A search over biaxial strain in the (001) plane for the wanted density of BaSe (rock salt)

Take BaSe (rock salt). We change its biaxial strain in the (001) plane until the density is 4.89 g/cm³, within 0.02 g/cm³. The calculations are SevenNet-0+D3(BJ), done in SevenNet 0.13.0. Nothing between the listed points is computed. The available settings are -2, -1, 0, +1 and +2 %.

We start at 0 %. The result is 5.04 g/cm³. Right now we are too high. From physics, stretching a crystal usually lowers its density. So the next run should use +2 %. That run gives 4.88 g/cm³. This meets the target 4.89 g/cm³ within the tolerance. No more runs are needed.